### Search over biaxial strain in its plane for a target maximum zone-centre phonon frequency without LO shift of WMoSe2S2 (single layer)

The question here is at which biaxial strain in its plane the maximum zone-centre phonon frequency without LO shift of WMoSe2S2 (single layer) comes within 0.8 cm⁻¹ of 425.9 cm⁻¹. I answered it with PET-OMAD-S calculations in UPET. Only the settings 0, +0.8, +1.6 and +3.2 % are open to calculation here.

I started at +3.2 %, which gives 412.9 cm⁻¹. My first run used a setting at one end of the range, and its value came out too low. That leaves only the settings on one side, so I ran +1.6 % next. It gives 421.6 cm⁻¹.

Drawing a straight line through the last two points puts the target at about +0.81 %. At +0.8 %, the closest available setting, the result is 425.6 cm⁻¹. That result lies close enough to the target of 425.9 cm⁻¹, and the search stops after three runs.